## Finding a crystal with a chosen effective hole mass among crystals that contain selenium

Here we have 11 crystals that contain selenium, and we look for one with an effective hole mass of 0.138 mₑ, within 0.030 mₑ. The effective hole mass is calculated for one candidate at a time with PBE in FLEUR. Before these calculations, the crystal structures had been relaxed with a different method, PBE+D3(BJ).

Here is the band gap for each candidate, as found in earlier calculations:

| candidate | structure | band gap (eV) |
|---|---|---|
| WSe2 | P6_3/mmc | 0.867 |
| WSeS | P-6m2 | 0.834 |
| MoSeS | P6_3mc | 0.676 |
| BiAsTeSe2 | R3m | 0.420 |
| BiSbTeSe2 | R3m | 0.351 |
| SnSeS | C2/m | 0.706 |
| MoTeSe | P-6m2 | 0.587 |
| In2SeS | P-3m1 | 0.562 |
| ZrHf3Se2S6 | Pm | 0.557 |
| MoTeSe | R3m | 0.566 |
| WSeS | P6_3mc | 0.805 |

Earlier results for crystals that contain selenium show that those with a larger band gap mostly have a larger effective hole mass. We use this to guide our choice.

Our first candidate, MoTeSe (P-6m2), gives 0.783 mₑ. Since the result is too high, the next candidate should have a smaller band gap. We take BiSbTeSe2 (0.351 eV) and get 0.125 mₑ. This crystal meets the target of 0.138 mₑ, so no more candidates need to be checked. In total the search took two runs.